### Strain along [010] under uniaxial stress and the minimum direct gap of Ge2N2O (Cmc2_1)

Calculations with PBE in CP2K are used to determine the strain along [010] under uniaxial stress at which Ge2N2O (Cmc2_1) has a minimum direct gap of 2.86 eV, within 0.01 eV. Structural relaxation preceded the calculations and was carried out with PBEsol. Calculations are available only at 0, +1, +2 and +3 %, so the question can be answered only for these settings.

Starting at 0 %, the calculation returns 2.89 eV.

Because the opening run at the extreme end of the range already produced a value above the target, the search could move in one direction only. At +1 % the result was 2.86 eV.

This lies within the tolerance, and the search ends.